# Screening crystals of space group P3m1 for a target effective hole mass

To find a crystal among 10 crystals of space group P3m1 with an effective hole mass of 0.354 mₑ, within 0.030 mₑ, the candidates were calculated one by one with PBEsol, using the unnamed code. Earlier calculations had provided the band gap for every candidate. These values are given in the following table.

| candidate | band gap (eV) |
|---|---|
| Mg2ZnCdS4 | 1.92 |
| Ga2BSbAs2 | 0.70 |
| Zn4Te2SeS | 0.44 |
| B3SbAsP | 0.37 |
| ScAl2Ga3N6 | 2.60 |
| MgZnSnO3 | 0.76 |
| AgGaS2 | 0.71 |
| Zn4TeSe3 | 0.48 |
| ZnCd7Te8 | 0.72 |
| ScAlAsN | 0.79 |

For crystals of space group P3m1, a larger band gap had mostly coincided with a larger effective hole mass in earlier results, so candidates were selected with this in mind.

The first candidate was ZnCd7Te8, whose effective hole mass came out as 0.170 mₑ.

The value fell short of the target, and ScAlAsN, whose band gap of 0.79 eV was larger, was calculated next. It gave 0.300 mₑ.

This was too low, so a crystal with a larger band gap was tried next: Mg2ZnCdS4, with a band gap of 1.92 eV. It gave 0.571 mₑ.

No candidate was found to meet the requirement. From the computed values and the search rule, the band gap of the wanted crystal was expected to lie between 0.79 eV and 1.92 eV. None of the candidates not yet calculated fell there. The best result remained 0.300 mₑ, obtained for ScAlAsN, after three runs in total.